Finding the right pressure for the lattice parameter c of Ta4NbC5 (I4/mmm)

Our aim was to tune the pressure until the lattice parameter c of Ta4NbC5 (I4/mmm) came within 0.0090 Å of 22.2436 Å. All runs were done in CP2K 2026.2 with PBE. The runs were limited to 0, 2, 4 and 8 GPa, so no other settings were available to us.

At 0 GPa, the result is 22.3334 Å. Our current value is too high. From physics we expect that pressure usually shortens the lattice parameters. Following that, we chose 4 GPa, and it gave 22.2428 Å. This meets the target of 22.2436 Å within the tolerance, which ends the search.